## Search among crystals that contain aluminium for a given effective hole mass

This search looks for an effective hole mass of 0.285 mₑ, within 0.030 mₑ, among 9 crystals that contain aluminium. Each candidate is calculated in turn, using SCAN in VASP 6.6.1. Before these calculations, all structures had been relaxed with PBEsol.

For each candidate, the minimum direct gap is known from earlier calculations. The table shows these values.

<table>
<tr><th>candidate</th><th>structure</th><th>minimum direct gap (eV)</th></tr>
<tr><td>Y3Al2InN6</td><td>P3m1</td><td>1.569</td></tr>
<tr><td>Al2BAsN4</td><td>Cm</td><td>1.983</td></tr>
<tr><td>Al2GaInS6</td><td>R3</td><td>2.368</td></tr>
<tr><td>Al2In4SbP5</td><td>Pm</td><td>0.600</td></tr>
<tr><td>YAlN2</td><td>R-3m</td><td>2.554</td></tr>
<tr><td>Al2CS</td><td>P3m1</td><td>2.664</td></tr>
<tr><td>Al2GaIn2Sb5</td><td>Cm</td><td>0.503</td></tr>
<tr><td>Al2Ga3As2P3</td><td>R3m</td><td>1.547</td></tr>
<tr><td>AlGaO3</td><td>Cm</td><td>4.003</td></tr>
</table>

The choice follows a trend seen in earlier results for crystals that contain aluminium. When the minimum direct gap is larger, the effective hole mass is mostly larger too.

First we calculate Al2BAsN4. The effective hole mass is 1.021 mₑ. Too high. We pick a candidate with a smaller minimum direct gap, Al2Ga3As2P3 (1.547 eV). The result is 0.247 mₑ. A straight line through the last two results points to a minimum direct gap of about 1.568 eV. So Y3Al2InN6, with 1.569 eV, is next. This gives 0.518 mₑ. The search ends without a match. Based on the results so far and the search rule, the wanted crystal should have a minimum direct gap between 1.547 eV and 1.569 eV. No untried candidate has a minimum direct gap in that range. The closest result was for Al2Ga3As2P3, with 0.247 mₑ.